Candidates: 10 crystals of space group Cmcm. Wanted: a longitudinal speed of sound of 7.4 km/s, tolerance 0.1 km/s. The longitudinal speed of sound is computed candidate by candidate with SevenNet-0 in SevenNet 0.13.0. Known volumes per atom from earlier calculations, listed by candidate:

```
candidate    volume per atom (Å³)
Hf3Pd2Si3                  16.764
MgZr2O5                    13.937
MgMoO4                     13.861
TiVO4                      12.523
MgWO4                      14.006
Hf3Pt2Si3                  16.933
LaCN2F                     13.470
Al2SnO5                    11.331
NaLiH4Cl2O2                13.054
MgHf2O5                    13.502
```

Guide for this search: among crystals of space group Cmcm, those with a larger volume per atom mostly have a lower longitudinal speed of sound. This comes from earlier results. Candidate 1 is TiVO4. The calculated longitudinal speed of sound is 5.7 km/s. The result is below the target. Al2SnO5 has a smaller volume per atom (11.331 Å³) and is tried next. It gives 7.4 km/s. This is the crystal the search was for. The search ends.